We ask at which biaxial strain in the (110) plane the strain normal to the plane of SnO2 (rutile) reaches −0.470 %, within 0.090 %. PET-MAD-S 1.6 calculations in UPET answer this. Calculations are available only at -2.4, -1.2, +1.2 and +2.4 %.

At +2.4 %, the result is −0.865 %.

So far the value is too low. The next setting is +1.2 %, chosen because a crystal that is stretched in a plane usually gets thinner across it. It gives −0.442 %.

The target is reached within the tolerance. In total, two runs were made.